**Selecting among crystals of space group P2/m by density**

We look for a crystal with a density of 15.75 g/cm³, within 0.20 g/cm³, among 13 crystals of space group P2/m. Candidates are calculated one at a time with PBE, using the unnamed code. Below is a table of the candidates and their known mean atomic mass.

```
candidate,mean atomic mass (u)
TaVW2,149.9
AlCuSb4O12,42.8
Sn4Te2SeS,105.1
Li4MnCo3O8,24.2
NaLiSn4As4,80.4
ScAlIn2N4,44.7
HfSi3O8,32.6
Pb4TeSeO2,133.4
TiNi2MoSi4,46.7
Pb4Te2SeS,149.4
Ge4Te2SeS,82.1
Li4Mg2ZnCdAg8,69.8
KLaZrTiO6,41.3
```

Since earlier results for crystals of space group P2/m mostly pair a higher mean atomic mass with a higher density, the mean atomic mass of each candidate serves as a guide to its density.

1. Starting with ScAlIn2N4, the calculated density is 6.43 g/cm³.
2. The result is below the target. We therefore move to a crystal with a higher mean atomic mass, namely TaVW2 (149.9 u), which gives 15.62 g/cm³.

The result lies within the tolerance, which makes this the crystal the search set out to find.